We look for the biaxial strain in the (001) plane that gives LiInTe2 (I-42d) a band gap of 1.317 eV, to within 0.005 eV. Each run is a PBE calculation in VASP 6.6.1. For this search, the available settings are 0, +1.5, +3 and +4.5 %. Values in between cannot be calculated.

The first run, at 0 %, gives 1.386 eV. The first run used the setting at one end of the range. Its result was too high. Only settings on one side remain, so +1.5 % comes next. It gives 1.351 eV. By a straight line through the last two points, the target lies at about +3.0 %. The run at +3 %, the nearest setting, gives 1.320 eV. The result matches 1.317 eV within the tolerance. We stop here.

All runs so far appear in the next table. They are given in the order in which they were made.

```
strain (%)  band gap (eV)
0                   1.386
1.5                 1.351
3                   1.320
```